Search over biaxial strain in the (001) plane for a chosen maximum zone-centre phonon frequency without LO shift of AlRu (CsCl type)

Calculations with PBEsol in VASP 6.6.1 were used to find at which biaxial strain in the (001) plane the maximum zone-centre phonon frequency without LO shift of AlRu (CsCl type) came to 313.4 cm⁻¹, within 2.0 cm⁻¹. Calculations could be carried out only at -3, -1.5, 0, +1.5 and +3 %.

The first run, at +3 %, gave 304.1 cm⁻¹. At the outermost setting, the first run had returned a value below the target. The search continued on the one remaining side with +1.5 %, which gave 314.2 cm⁻¹. This met the tolerance, and the search stopped after two runs.